**Share of Ga replaced by Al as a route to a target mean nearest-neighbour distance in InGaZnO4 (R3m)**

The aim is to find the share of Ga replaced by Al at which InGaZnO4 (R3m) has a mean nearest-neighbour distance of 1.9874 Å, within 0.0020 Å. Each run is a PBE calculation in VASP 6.6.1. A run can be set up at 0, 33.3, 66.7 and 100 %, but not at any other setting.

The first setting is 66.7 %, and it gives 1.9754 Å.

That is too low. One run does not show which way to go, so a second run is made at 33.3 %. It gives 1.9873 Å. This result is close enough to the target, so no further run is needed.